It was to be determined at which pressure the lattice parameter a of CaZrO3 (cubic perovskite) comes to 4.1110 Å within 0.0020 Å. Calculations were performed with VASP at the optB88-vdW level. No runs can be carried out except at 0, 1.5, 3 and 6 GPa.

A first calculation was made at 6 GPa, yielding 4.0767 Å. A value that is too low has been obtained up to this point. Since pressure usually shortens the lattice parameters, the setting 3 GPa is selected next, and the result is 4.0994 Å. Drawing a straight line through the last two points yields about 1.5 GPa for the target. The next run was therefore performed at 1.5 GPa, giving 4.1113 Å. The target of 4.1110 Å is thus met within the tolerance, and the search is ended after three runs.